Calculations with VASP at the PBEsol level were carried out candidate by candidate to find which of 11 crystals of space group P3m1 has a transverse speed of sound of 2.430 km/s within 0.090 km/s. From earlier calculations, the mean nearest-neighbour distance is available for all candidates. These values are listed below.

```
candidate   mean nearest-neighbour distance (Å)
Ta2VWC2                                    2.11
AlGa2As2N                                  2.20
ZnBeCdSe3                                  2.36
Zn2HgSeS2                                  2.39
MgZn8CdO10                                 1.98
In3P2N                                     2.35
ZrWC                                       2.18
ScAl2N3                                    1.92
HfTi2CN2                                   2.15
ZnCdNiSn                                   2.52
Al3NiPt                                    2.47
```

The choice among the candidates is guided by earlier results for crystals of space group P3m1, in which a larger mean nearest-neighbour distance mostly came with a lower transverse speed of sound.

A first calculation for Zn2HgSeS2 gives 1.983 km/s. The value lies below the target, and the next candidate, In3P2N, has a smaller mean nearest-neighbour distance of 2.35 Å. It yields 2.415 km/s. This crystal is therefore the one that was looked for, and the search ends after two runs.